Our question is which of 14 crystals that contain titanium has a band gap equal to 1.798 eV, within a tolerance of 0.100 eV. We answer it by calculating one candidate at a time, with N12 in VASP.

For each candidate, the volume per atom is known from earlier calculations and is shown below.

| candidate | volume per atom (Å³) |
|---|---|
| BaTiO3 (R3m) | 12.76 |
| Ti6C5 (C2/m) | 10.62 |
| ZrTiZn2O6 (R3) | 10.77 |
| TiSi (Pnma) | 14.40 |
| TiCdCu2Te4 (I-42m) | 28.47 |
| TiZn2PbO6 (R3) | 11.13 |
| SrTiO3 (I4/mcm) | 11.70 |
| BaTiO3 (cubic perovskite) | 12.47 |
| BaSrTi2O6 (R3m) | 12.26 |
| TiZn2GeO6 (R3) | 9.75 |
| TiNbPd14 (Cmmm) | 14.87 |
| Ti2NbSiC4 (P3m1) | 12.17 |
| Zr2TiGeO8 (I-4) | 10.40 |
| TiPd7 (I4/mmm) | 14.73 |

It helps to know a trend seen in earlier results for crystals that contain titanium: a larger volume per atom usually comes with a smaller band gap. We rely on this trend when picking candidates.

A first calculation is made for TiZn2GeO6. The result is 2.662 eV.

We are above the target, so we look for a larger volume per atom. The choice falls on BaTiO3 (cubic perovskite), with 12.47 Å³, which gives 1.750 eV.

This crystal therefore meets the target of 1.798 eV, and the search is complete. It took two runs.